For Y2Sc2GaN5 (I4/mmm), the strain along [100] under uniaxial stress is varied until the volume per atom reaches 12.40 Å³ within 0.01 Å³. Each run is a PBEsol calculation in VASP 6.6.1. Results are available for -0.5, 0, +0.5 and +1 %, and nowhere in between.

At 0 %, the starting run gives 12.32 Å³.

The value so far is too low. Since stretching a crystal usually gives it more volume, the next run uses +1 %, which gives 12.40 Å³.

This is within the tolerance, so the search ends here.